At what biaxial strain in the (010) plane does the mean nearest-neighbour distance of AlCu (Pmmn) reach 2.579 Å, within 0.003 Å? Calculations with PBE in SIESTA are used to answer this. The available settings are limited to 0, +1.2, +2.4 and +3.6 %.

The search begins at 0 %, with a result of 2.523 Å. The value so far is too low. Since stretching a crystal usually moves its atoms apart, the next setting is +1.2 %, which gives 2.545 Å. A linear estimate from the last two runs places the target near +3.1 %. The closest setting that can be run is +3.6 %, and it gives 2.580 Å. This run is within the tolerance, and the search concludes after three runs.

The complete sequence of runs described above is given in the following table.

```
strain (%)  mean nearest-neighbour distance (Å)
0                                         2.523
1.2                                       2.545
3.6                                       2.580
```